Fe2Co2NiPd3 (P2/m): the biaxial strain in the (001) plane is sought at which the volume per atom equals 13.04 Å³ within 0.02 Å³. Runs use EAM in LAMMPS 22 Jul 2025. The available settings are limited to -1.6, -0.8, 0, +0.8 and +1.6 %.

Starting at -0.8 %, the calculation gives 12.67 Å³. Stretching a crystal usually gives it more volume. With the value too low, the next run uses 0 % and gives 12.79 Å³. From a straight line through the two latest results, the target is expected near +1.67 %. At +1.6 %, the nearest setting available, the result is 13.03 Å³. The result lies within tolerance. Total: three runs.